Which of the crystals that contain manganese has the wanted maximum atomic spin moment

Which of 13 crystals that contain manganese has a maximum atomic spin moment of 3.37 μB, to within 0.09 μB? I answer it with PBEsol in VASP 6.6.1, one candidate after another.

We already have the density of states near the Fermi level for every candidate from earlier calculations. They are:

| candidate | structure | DOS within 0.2 eV of the Fermi level (states/eV per atom) |
|---|---|---|
| MnFe2CoB4 | Pm | 0.6 |
| SrMgMn2O5 | Pmmm | 0.1 |
| MnOsSn | P6_3/mmc | 0.9 |
| MnCoNi5Cu | Pmmm | 1.1 |
| MnCo2 | cubic Laves | 1.1 |
| Mn2Co | Fmmm | 1.9 |
| MnFeCo2 | C2/m | 1.2 |
| Rb2LiMnF6 | Fm-3m | 0.5 |
| MnPd2Sb | Heusler | 0.4 |
| LiMnBi2 | P4/nmm | 0.7 |
| TaMn3Zn4 | Cmmm | 0.6 |
| LiMnPd2 | Heusler | 0.3 |
| MnAsO3 | R3m | 0.2 |

I let earlier results for crystals that contain manganese guide the choice. In those, the maximum atomic spin moment is mostly smaller where the density of states near the Fermi level is higher.

The first candidate is Mn2Co, with a maximum atomic spin moment of 1.49 μB. The result falls short, so a crystal with a lower density of states near the Fermi level comes next. For LiMnBi2 (0.7 states/eV per atom) I get 3.35 μB. That is within the tolerance, so this is the crystal the search was for.